The aim is to find the biaxial strain in the (001) plane at which TiNbO4 (I-4m2) has a mean nearest-neighbour distance of 1.9883 Å to within 0.0020 Å. Each run is a CHGNet 0.3.0 calculation in the chgnet package. Runs are restricted to -0.8, 0, +0.8 and +1.6 %, with no intermediate settings possible.

The search begins at +0.8 %, with a result of 2.0109 Å.

The search moves to 0 %, because the value is too high and stretching a crystal usually moves its atoms apart. The result there is 1.9995 Å.

A straight line through the last two runs reaches the target at about -0.79 %. The nearest available setting is -0.8 %, which gives 1.9892 Å.

That matches the target of 1.9883 Å within the tolerance, and the search stops here.